Finding the biaxial strain in the (001) plane that gives SiC (zinc blende) a chosen band gap

At what biaxial strain in the (001) plane does the band gap of SiC (zinc blende) reach 1.387 eV, within 0.020 eV? We answer this with calculations using SCAN in VASP 6.6.1. Only the following settings are available for runs: -3, -2, -1 and 0 %.

Starting at 0 %, we find 1.710 eV.
The result at the extreme setting exceeds the target, which leaves settings on a single side. Of these, -2 % is the next to run, and it returns 1.505 eV.
Drawing a straight line through the last two results, we expect the target near -3.2 %. We run at -3 %, the closest setting available, and obtain 1.399 eV.
This result is close enough to the target of 1.387 eV, and we stop here after three runs.

It helps to see all the runs together. The table gives them in the order in which they were done.

| strain (%) | band gap (eV) |
|---|---|
| 0 | 1.710 |
| -2 | 1.505 |
| -3 | 1.399 |